I look among 11 crystals of space group R-3m that contain platinum for one with a maximum zone-centre phonon frequency without LO shift of 322.8 cm⁻¹, to within 8.0 cm⁻¹. Each candidate is calculated in turn with PET-OMat-S in UPET 0.3.1. Table of mean nearest-neighbour distance for the candidates, taken from earlier calculations:

```
candidate,mean nearest-neighbour distance (Å)
Ga2CuPt4Re,2.6109
Al2Co5Pt,2.4326
Sc4GaPt3,2.8366
Co2Ni2Pt,2.4827
TiPtN2,2.1522
GdMg2Pt9,2.7556
Cu5Pt,2.4112
Al4NiPtRu2,2.5359
Sc4Ga2PtIr,2.8484
YPt3B,2.3300
Cu4Pt,2.5570
```

Earlier results for crystals of space group R-3m that contain platinum show that those with a larger mean nearest-neighbour distance mostly have a lower maximum zone-centre phonon frequency without LO shift. I use this to choose the next candidate. First candidate: Sc4Ga2PtIr. Its maximum zone-centre phonon frequency without LO shift comes out as 242.8 cm⁻¹. Too low. I switch to a smaller mean nearest-neighbour distance, choosing Ga2CuPt4Re at 2.6109 Å: 228.2 cm⁻¹. Against the rule of thumb, Ga2CuPt4Re takes me further from the target. The mean nearest-neighbour distance alone does not decide it, and I go on. Since the value is too low, I pick YPt3B, whose mean nearest-neighbour distance is smaller at 2.3300 Å. Result: 430.8 cm⁻¹. The linear estimate from the last two results is a mean nearest-neighbour distance of roughly 2.4797 Å. The closest remaining candidate is Co2Ni2Pt, at 2.4827 Å. Result: 282.5 cm⁻¹. Linear estimate: a mean nearest-neighbour distance of about 2.4412 Å. Among the remaining crystals Al2Co5Pt comes closest at 2.4326 Å. It gives 328.2 cm⁻¹. This is the crystal sought. Search finished after five runs.